**Searching crystals that contain copper for a given maximum zone-centre phonon frequency without LO shift**

Here's the question. We have 12 crystals that contain copper. Which one has a maximum zone-centre phonon frequency without LO shift of 243.96 cm⁻¹, within 20.00 cm⁻¹? We calculate the maximum zone-centre phonon frequency without LO shift with MACE-MPA-0+D3(BJ) in MACE 0.3.16, one candidate at a time. Here is what earlier calculations give for the bulk modulus of each candidate.

```
candidate           bulk modulus (GPa)
CuAgCl2 (P4/mmm)                 55.12
CdCu2GeTe4 (I-4)                 48.01
CuSbPBr (P3m1)                   49.01
InCuSeS (Cc)                     66.31
La2YCu3O6 (C2/m)                109.59
In2CuAuO4 (C2/m)                108.44
Ti2AlCuO6 (R3)                  201.28
Cu2Bi2SeSO2 (P4mm)               91.89
Cu2ICl (P4mm)                    29.76
LiCuAg6O4 (C2)                   91.22
AlGaCu2O4 (P-3m1)               163.40
Cu3AgO2 (R-3m)                   91.03
```

In crystals that contain copper, earlier results link the two. A higher bulk modulus mostly means a higher maximum zone-centre phonon frequency without LO shift. We let that steer the choice.

For Cu3AgO2, the maximum zone-centre phonon frequency without LO shift is 607.22 cm⁻¹. That's our starting point. That's above the target. We go for a lower bulk modulus: Cu2ICl, with 29.76 GPa. Result: 192.00 cm⁻¹. Linear estimate: a bulk modulus of about 37.43 GPa. Closest remaining: CdCu2GeTe4, at 48.01 GPa. Value: 193.46 cm⁻¹. The value is too low, so we move to a higher bulk modulus. We take CuAgCl2 (55.12 GPa) and get 236.84 cm⁻¹. Good. This is the crystal we wanted.